The mean nearest-neighbour distance of MgZnSn2O6 (R3) depends on the biaxial strain in the (0001) plane. We look for the setting that gives 2.037 Å, within 0.002 Å. Each run uses PBEsol in VASP 6.6.1. The runs exist for -2, -1, 0, +1 and +2 %, and for no other settings.

The search starts at +1 %, with a result of 2.048 Å.

Physics points the way here: stretching a crystal usually moves its atoms apart. With the value too high, we pick −1 %. The result is 2.029 Å.

The linear estimate from the last two runs is about −0.2 %. The nearest setting we can use is 0 %. The result is 2.038 Å.

We are within the tolerance now, and the search stops after three runs.